# Selection among crystals with the rock-salt structure by density

Among 11 crystals with the rock-salt structure we look for a crystal whose density is 5.88 g/cm³ to within 0.20 g/cm³. Each candidate is calculated separately with rev-vdW-DF2, using Quantum ESPRESSO.

The search is guided by the mean atomic mass, which is known for all candidates:

```json
[
  {"candidate": "GeTe", "mean atomic mass (u)": 100.11},
  {"candidate": "PbTe", "mean atomic mass (u)": 167.40},
  {"candidate": "SnSe", "mean atomic mass (u)": 98.84},
  {"candidate": "NaCl", "mean atomic mass (u)": 29.22},
  {"candidate": "HgS", "mean atomic mass (u)": 116.33},
  {"candidate": "TlI", "mean atomic mass (u)": 165.64},
  {"candidate": "CdS", "mean atomic mass (u)": 72.23},
  {"candidate": "HgF", "mean atomic mass (u)": 109.79},
  {"candidate": "SnTe", "mean atomic mass (u)": 123.16},
  {"candidate": "AsS", "mean atomic mass (u)": 53.49},
  {"candidate": "GaTe", "mean atomic mass (u)": 98.66}
]
```

Among crystals with the rock-salt structure, earlier results show a common trend: the higher the mean atomic mass, the higher the density, in most cases. This trend directs the search.

For TlI, chosen first, the result is 6.44 g/cm³. Since the value exceeds the target, we turn to a crystal with a lower mean atomic mass, SnTe (123.16 u). Its result is 6.29 g/cm³. This is too high, so a crystal with a lower mean atomic mass is taken next: HgS, with 116.33 u. It gives 9.15 g/cm³. Against the rule of thumb, HgS lies further from the target than the previous candidate. Factors other than the mean atomic mass also play a part. The search continues. A candidate with a lower mean atomic mass should bring the value down. The next one is AsS, whose mean atomic mass is 53.49 u, and it gives 4.63 g/cm³. From a linear estimate, the target corresponds to a mean atomic mass of roughly 70.87 u. We therefore calculate CdS, whose mean atomic mass of 72.23 u is nearest to this, and obtain 5.92 g/cm³. In total five runs were needed, and the crystal found is CdS, with 5.92 g/cm³.